We have 13 crystals that contain selenium and want one whose maximum zone-centre phonon frequency without LO shift is 157 cm⁻¹, give or take 10 cm⁻¹. We calculate the maximum zone-centre phonon frequency without LO shift for one candidate after another with PBE+D3(BJ) in VASP 6.6.1.

The table gives the mean atomic mass of each candidate, which we know from the start:

```
candidate           mean atomic mass (u)
InSe (rock salt)                      97
W2Se3S (P3m1)                        106
WMo3Se3S5 (Pm)                        72
WMoSe2S2 (Pm)                         84
Bi3SbTe5Se (Pm)                      147
Sb2TeSe2 (R3m)                       106
Ga2TeSe (R3m)                         87
ZrHfSe3S (Pm)                         90
AlGaTeSe2 (R3m)                       76
Mo2Se3S (P3m1)                        77
PtSeS (P-6m2)                        102
BeSe (zinc blende)                    44
GaInTeSe (P3m1)                       98
```

For crystals that contain selenium, earlier results tell us something useful: when the mean atomic mass is higher, the maximum zone-centre phonon frequency without LO shift is mostly lower. So we let the mean atomic mass steer the search. First up is BeSe. It comes out at 519 cm⁻¹. The result is above the target, so we go for a higher mean atomic mass. With W2Se3S, at 106 u, we get 412 cm⁻¹. That is too high, so we pick a crystal with a higher mean atomic mass: Bi3SbTe5Se, at 147 u, which gives 157 cm⁻¹. Here we find it: this is the crystal we are after.